The aim is to find the pressure at which KYS2 (R-3m) has an elastic constant C44 of 31.3 GPa, to within 1.0 GPa. I use PBEsol in Quantum ESPRESSO 7.5. Available settings: 0, 2, 4 and 6 GPa. Calculations at other settings are not possible.

Starting at 6 GPa, I get 48.1 GPa. My first run used the setting at one end of the range, and its result came out too high. That leaves only settings on one side, so I ran 2 GPa next, which gives 35.5 GPa.

Fitting a straight line to the last two runs, I expect the target near 0.7 GPa. The run at 0 GPa, the nearest option, gives 29.0 GPa. I stop here without a hit. The target, 31.3 GPa, falls between the results for the adjacent settings 0 GPa and 2 GPa, and neither result is close enough. I record 0 GPa as the closest, with 29.0 GPa, and a linear estimate of about 0.7 GPa for the point where 31.3 GPa would be reached.